At which biaxial strain in the (001) plane does the mean nearest-neighbour distance of TaSbO5 (P2/m) come to 1.947 Å, to within 0.001 Å? Calculations with PBE in Quantum ESPRESSO are used to answer this. Calculations are available only at the following settings: 0, +0.8, +1.6 and +2.4 %.

A first calculation at 0 % returns 1.945 Å. So far the result is too low. It is known that stretching a crystal usually moves its atoms apart. The search therefore moves to +0.8 %, which yields 1.951 Å. Between the neighbouring settings 0 % and +0.8 % the result passes the target of 1.947 Å, but neither setting comes within the tolerance. The setting 0 % gives the closest value, 1.945 Å. Interpolating linearly, the target would be reached at roughly +0.27 %.